**Finding the biaxial strain in the (001) plane that gives RbI (CsCl type) a chosen strain normal to the plane**

Using PET-MAD-S 1.6+D3(BJ) in UPET 0.3.1, we look for the biaxial strain in the (001) plane that brings the strain normal to the plane of RbI (CsCl type) to −0.3 %, with a tolerance of 0.1 %. The available settings are limited to -2, -1, +1 and +2 %.

The first run, at +2 %, gives −0.6 %. Our current value is too low, and a crystal that is stretched in a plane usually gets thinner across it. The search therefore moves to −1 %, which gives 0.2 %. From a straight line through the previous two runs, the estimate is about +0.9 %. The next run is at +1 %, as near to it as we can get, giving −0.3 %. The result is close enough to the target, so we are done after three runs.